Exercise: at which strain along the line at right angles to a shortest lattice vector under uniaxial stress does the band gap of MoTe2 (single layer) reach 1.017 eV, within 0.008 eV? We answer this with calculations using r2SCAN in the unnamed code. The runs can be done at 0, +1.5, +3 and +4.5 %. No other settings are possible.

We start at 0 %. The result is 1.121 eV.

The first run used a setting at one end of the range, and its value is too high. Only settings on one side remain. The next run uses +3 %. It gives 1.017 eV. The target of 1.017 eV is reached within the tolerance. The search ends after two runs.